Which strain along [010] under uniaxial stress gives TiNiSi (Pnma) a density of 5.597 g/cm³, within 0.004 g/cm³? Runs with MACE-MPA-0 in MACE settle it. Runs are possible only at the following settings: -3, -1.5, 0, +1.5 and +3 %.

The search starts at 0 %, with a result of 5.616 g/cm³. +3 % comes next, because stretching a crystal usually lowers its density and the value so far is too high. It gives 5.574 g/cm³. A straight line through the last two runs reaches the target at about +1.4 %. The nearest available setting is +1.5 %, which gives 5.595 g/cm³. This meets the target of 5.597 g/cm³ within the tolerance, and the search ends after three runs.